Sn4Se3S5 (Cm): matching a target volume per atom by varying the strain along [010] under uniaxial stress

The question was at which strain along [010] under uniaxial stress the volume per atom of Sn4Se3S5 (Cm) reached 23.85 Å³, within 0.03 Å³. We answered it with PBEsol calculations in VASP. The answer had to come from runs at -3.6, -2.4, -1.2 and 0 %. Those were the only settings allowed.

The search began at 0 %, which gave 24.36 Å³. Stretching a crystal usually gives it more volume. The value so far was too high, so this fixed the side to search. We ran −2.4 % and obtained 24.03 Å³. We drew a straight line through the last two results. It hit the target near −3.7 %. We ran the closest setting, −3.6 %, and got 23.86 Å³. This was within the tolerance. The search stopped.